### On the strain along [1-100] under uniaxial stress required for a given transverse strain of Sc2O3 (R3m)

The task is to find the strain along [1-100] under uniaxial stress at which the transverse strain of Sc2O3 (R3m) reaches 0.21 %, within 0.04 %. This is answered by calculations with PBEsol in GPAW. A run may be performed at each of the settings -1, -0.5, +0.5 and +1 %, but at no other setting.

The initial calculation at +1 % yields -0.40 %. The result so far is too low, and since a crystal that is stretched in one direction usually shrinks across it, the setting +0.5 % is the appropriate next step. It gives -0.20 %. Taking the last two runs and assuming a straight line, the target is expected near -0.52 %. The nearest possible setting is -0.5 %, and it gives 0.20 %. The target is thus met within the tolerance, and the search concludes after three runs.